Calculations with SevenNet-l3i5+D3(BJ) in SevenNet 0.13.0 are used to find, among 15 crystals that contain sulfur, one whose bulk modulus is 79.9 GPa within 2.0 GPa. Candidates are taken one at a time. The table below gives the volume per atom of each candidate, taken from earlier calculations.

```
candidate     structure  volume per atom (Å³)
GaInSeS              Pm                  25.7
Al4Te2SeS          P3m1                  27.8
Si2Sb2Te3S3          P1                  26.9
ScAlGa2S6            R3                  18.4
Hg3Bi2S2Cl8        C2/m                  26.7
Zn2AlAgS2O2        Fmm2                  15.9
Hf4SeS7            P3m1                  22.0
In6Te5S              Cm                  30.0
Mg2Zn6TeSeS6         Cm                  21.6
CsKSI3Br3           R3m                  36.1
Ge2SeS3            P3m1                  19.9
Li2Ga2Se3S           C2                  21.9
SrS           rock salt                  26.9
Bi2Te2S            R-3m                  30.4
Zr2Se3S              Cm                  24.1
```

In earlier results for crystals that contain sulfur, a lower bulk modulus was mostly found where the volume per atom was larger. This relation, limited to crystals that contain sulfur, is used to select candidates. The search starts with Al4Te2SeS, which gives 26.5 GPa. This is too low, so the next candidate has a smaller volume per atom: Zn2AlAgS2O2, with 15.9 Å³. It gives 81.1 GPa. The crystal sought has therefore been found, after two runs.